The task is to find the strain along [001] under uniaxial stress that brings the density of NbVMoO8 (Cm) to 3.89 g/cm³ within 0.01 g/cm³. I use PET-OMat-S in UPET for each run. I can only carry out calculations at -1, 0, +1 and +2 % and at no other setting.

I start at 0 %, which gives 3.95 g/cm³. The result is too high. I know that stretching a crystal usually lowers its density, so the next setting is +2 %. It gives 3.89 g/cm³. That is close enough to the target of 3.89 g/cm³, and I stop.